Which biaxial strain in the (0001) plane brings the Fermi velocity of Ti2O (CdI2 type) to 3.610 ×10⁵ m/s, within 0.007 ×10⁵ m/s? The answer is sought with rev-vdW-DF2 in VASP 6.6.1. Before these calculations, the crystal structures had been relaxed with PBEsol. Calculations are available only at the following settings: 0, +0.5, +1 and +1.5 %.

The first run, at 0 %, gives 3.664 ×10⁵ m/s. Starting at an extreme setting gave a value above the target. The remaining candidates therefore all lie on one side, and +0.5 % is tried next. The result is 3.610 ×10⁵ m/s. This lies within the tolerance of the target, so the search ends after two runs.